Controlling the change in volume per atom of InCu2Ag (F-43m) with the pressure

Using VASP 6.6.1 with r2SCAN, we search for the pressure at which the change in volume per atom of InCu2Ag (F-43m) equals -4.416 % to within 0.200 %. For this question, results are available only for 2, 4, 6 and 8 GPa.

We start with 8 GPa and obtain -5.774 %.

Since the first run sat at an extreme setting and gave too low a value, only one direction is left to search. The next run used 4 GPa. It gave -3.145 %.

A straight line through the last two runs reaches the target at about 5.9 GPa. The nearest setting available is 6 GPa, which gives -4.511 %.

With -4.511 % at 6 GPa, the target of -4.416 % is met. This took three runs in all.